Which of 9 crystals that contain barium has a bulk modulus of 34.51 GPa, within 5.00 GPa? We answer this one candidate at a time. Each calculation uses PBE in VASP.

The table gives the formation energy for each candidate. These values come from earlier calculations.

| candidate | formation energy (eV/atom) |
|---|---|
| BaSn2PbO6 (P4/mmm) | -1.759 |
| Ba2S3 (I4_1md) | -1.620 |
| BaF2 (fluorite) | -3.868 |
| Ba6BiSbN2 (P-6m2) | -0.800 |
| BaLi2Se2 (I4/mmm) | -1.563 |
| BaZnSbF (P4/nmm) | -1.812 |
| Ba2ZrNbO6 (Fm-3m) | -3.088 |
| Ba2TiNbO6 (P4/mmm) | -2.986 |
| BaMgS2 (R-3m) | -1.611 |

We limit the rule to crystals that contain barium. For these, earlier results show that a higher formation energy mostly means a lower bulk modulus. The next candidate is chosen accordingly.

1. The search begins with Ba6BiSbN2. It gives 25.92 GPa.
2. The value is too low. We choose BaLi2Se2, whose formation energy is lower, at -1.563 eV/atom. It returns 37.46 GPa.

This crystal fits. The search is complete after two runs.